**Searching crystals that contain tin for a wanted longitudinal speed of sound**

We looked for a crystal among 12 crystals that contain tin whose longitudinal speed of sound is 3.154 km/s, with a tolerance of 0.100 km/s. Each candidate was calculated in turn with MACE-MPA-0 in MACE. For each candidate, the volume per atom is known from previous calculations:

```
candidate             volume per atom (Å³)
In2Au2SnSb (Amm2)                    25.84
Nb6SnPb (Pm-3)                       19.16
Si3Ge3SnC (Amm2)                     20.11
Sr3Ta2SnO9 (P4/mmm)                  13.65
KLaSn2O6 (Fm-3m)                     13.71
HfSiSn2O8 (Cmmm)                     11.37
YMn6Si3Ge2Sn (P-6m2)                 14.60
ZnCdSn2O4 (Pm)                       16.36
SiGe3Sn2N8 (Pm)                      13.68
Hf3Sn3N8 (R-3m)                      13.51
SnPbBiSbCl2O4 (Cm)                   19.83
BaSr2Sn3O9 (Cmmm)                    14.13
```

Previous results for crystals that contain tin suggest that the volume per atom and the longitudinal speed of sound tend to move in opposite directions: a larger volume per atom mostly means a lower longitudinal speed of sound. We let this guide our choice.

For BaSr2Sn3O9, our first candidate, we get a longitudinal speed of sound of 6.248 km/s. The value is above the target, so we picked In2Au2SnSb, which has a larger volume per atom (25.84 Å³). Its result is 2.804 km/s. This is lower than we want, so we went to SnPbBiSbCl2O4, whose volume per atom of 19.83 Å³ is smaller. We get 3.097 km/s. That is close enough, so this is the one.